Using VASP with PBE, we looked for the pressure at which Pb2NCl (R-3m) attains a mean nearest-neighbour distance of 2.7162 Å, accepting results within 0.0020 Å. Runs are available at 0, 1, 2 and 3 GPa and at no other settings.

The first run, at 3 GPa, gives 2.7038 Å. The value so far is too low. Since pressure usually brings the atoms closer together, the next run moved to 2 GPa, which gave 2.7167 Å. This is within the tolerance of the target value, so the search ends here after two runs.